Find the biaxial strain in the plane normal to [001] that brings the volume per atom of SnSe2 (CdI2 type) to 25.84 Å³ within 0.02 Å³. Calculations use PBE+D3(BJ) in the unnamed code. The runs are restricted to -3, -2.5, -2, -1, 0, +0.5, +1, +1.5, +2 and +2.5 %, and no other settings are available.

The first run, at -2 %, gives 25.07 Å³. At present the value is too low. It is known that stretching a crystal usually gives it more volume, so the search moves to -1 %. This gives 25.34 Å³.

A straight line through the two latest results meets the target near +0.85 %, so the next run is at +1 %: 25.78 Å³. A linear estimate from the last two runs puts the target near +1.27 %. We take the closest setting, +1.5 %, and obtain 25.84 Å³. This falls within the tolerance, which ends the search.

Below is a summary of every run, listed in the order in which it was done.

| strain (%) | volume per atom (Å³) |
|---|---|
| -2 | 25.07 |
| -1 | 25.34 |
| 1 | 25.78 |
| 1.5 | 25.84 |